Among 9 scandium vacancies in crystals that contain nitrogen, we look for one whose defect formation energy is 8.61 eV, give or take 0.05 eV, using PBE in Quantum ESPRESSO to calculate one candidate after another. Earlier calculations give the outward shift of the neighbours of each candidate, as listed below.

| candidate | crystal structure | defect | mean outward shift of neighbours (Å) |
|---|---|---|---|
| YScAlN3 | P3m1 | Sc vacancy, cell of 23 atoms | 0.12 |
| ScN | rock salt | Sc vacancy, cell of 53 atoms | 0.14 |
| YScInN3 | Pmmm | Sc vacancy, cell of 23 atoms | 0.23 |
| YSc2N3 | C2/m | Sc vacancy (site 1 of 3), cell of 23 atoms | 0.13 |
| ScAlN2 | P3m1 | Sc vacancy, cell of 35 atoms | 0.04 |
| ScInN2 | R-3m | Sc vacancy, +2% biaxial strain in the (0001) plane, cell of 27 atoms | 0.20 |
| Sc2AlN3 | P2/m | Sc vacancy (site 3 of 3), cell of 23 atoms | 0.07 |
| Sc3Al2N5 | R-3m | Sc vacancy (site 2 of 2), cell of 39 atoms | 0.10 |
| Sc4GaN5 | R-3m | Sc vacancy (site 2 of 2), cell of 39 atoms | 0.11 |

Earlier results for scandium vacancies in crystals that contain nitrogen show that those with a larger outward shift of the neighbours mostly have a lower defect formation energy. This guides the choice of the next candidate.

The search starts with the Sc vacancy in YSc2N3, whose defect formation energy turns out to be 9.83 eV. That is too high, so the next candidate should have a larger outward shift of the neighbours: the Sc vacancy in YScInN3, at 0.23 Å. It gives 8.32 eV. A straight line through the last two results puts the target at an outward shift of the neighbours of about 0.21 Å. Of the crystals left, the Sc vacancy in ScInN2 comes nearest, at 0.20 Å, and gives 8.42 eV. A linear estimate from the last two results points to an outward shift of the neighbours near 0.14 Å. The closest remaining candidate is the Sc vacancy in ScN, with 0.14 Å, and its result is 9.09 eV. The search ends without a match. Going by the results so far and the rule that steered the search, the crystal sought should have an outward shift of the neighbours between 0.14 Å and 0.20 Å, yet none of the untried candidates falls in that range. The closest result came from the Sc vacancy in ScInN2, at 8.42 eV.